**Share of In replaced by Al as a control on the density of In4Sb3N (P-43m)**

The task is to find the share of In replaced by Al at which the density of In4Sb3N (P-43m) reaches 5.55 g/cm³, within 0.08 g/cm³, using TPSS calculations in VASP 6.6.1. Runs are possible at 0, 25, 50, 75 and 100 % only, so the answer has to be one of these settings.

The search begins at 75 %, with a result of 4.82 g/cm³. The result lies below the target. To find out which way to move, the next run is made at 25 %, which gives 5.60 g/cm³. This is within the tolerance, and the search ends after two runs.